You want to know what strain along [100] under uniaxial stress brings the density of GaAl3As4 (Amm2) to 4.218 g/cm³, give or take 0.005 g/cm³. I find out with GFN1-xTB in tblite 0.8.0. I can run the calculations at -3, -1.5, 0, +1.5 and +3 % and at no other settings.

The first run, at +3 %, gives 4.159 g/cm³. So far the value comes out too low. I choose 0 % next because stretching a crystal usually lowers its density, and it gives 4.204 g/cm³. The linear estimate from the last two runs puts the target at about −0.9 %. At −1.5 %, the closest setting I can use, the value is 4.230 g/cm³. Although 4.218 g/cm³ falls between the results for the neighbouring settings −1.5 % and 0 %, neither of them comes within the tolerance, so the search ends without a match. Of the two, −1.5 % comes closest with 4.230 g/cm³, and interpolating linearly between them puts the target near −0.8 %.